**Search among films with (100) faces that contain oxygen for a specified electron affinity**

Which of 15 films with (100) faces that contain oxygen has an electron affinity of 2.81 eV, within 0.20 eV? To answer this, candidates are calculated one after another using PBEsol in GPAW. The crystal structures were relaxed beforehand with PBE, a different method from the one used for the values here.

Earlier calculations give the following values of band gap for the candidates.

\begin{tabular}{lrrr}
\hline
candidate & crystal structure & film & band gap (eV) \\
\hline
Al2O3(100) & C2/m & 5.8 Å & 4.164 \\
SnSiO4(100) & P2\_1 & 9.3 Å & 2.461 \\
CsClO3(100) & Pmn2\_1 & 16.4 Å & 5.217 \\
MgCu2O3(100) & Pmmn & 8.1 Å & 0.166 \\
CdSO4(100) & Pmn2\_1 & 9.9 Å & 2.505 \\
Ga2O3(100) & C2/m & 6.1 Å & 1.985 \\
TiO2(100) & C2/m & 11.7 Å & 2.791 \\
HfTiO4(100) & I-4m2 & 7.8 Å & 2.961 \\
ZrTiO4(100) & I-4m2 & 5.9 Å & 2.466 \\
GeSnO4(100) & Cmmm & 9.8 Å & 0.510 \\
AlGaO3(100) & C2/m & 17.7 Å & 2.951 \\
HfO2(100) & P4\_2/nmc & 9.0 Å & 3.126 \\
MgTaNbO6(100) & P4\_2nm & 7.2 Å & 2.552 \\
TiSnO4(100) & Cmmm & 10.0 Å & 0.815 \\
SnO2(100) & – & 7 Å, O at the surface & 1.457 \\
\hline
\end{tabular}

Earlier results for films with (100) faces that contain oxygen show that those with a larger band gap mostly have a smaller electron affinity, and this guides the choice of candidates.

The first candidate is SnSiO4(100), whose electron affinity comes out at 5.69 eV.

The result lies above the target. The next choice, CsClO3(100), has a larger band gap of 5.217 eV and gives 1.04 eV.

Linear estimate from the last two results: band gap about 4.168 eV. Closest remaining candidate: Al2O3(100), at 4.164 eV. Result: 2.87 eV.

The result is within tolerance of the target, which identifies this as the crystal sought.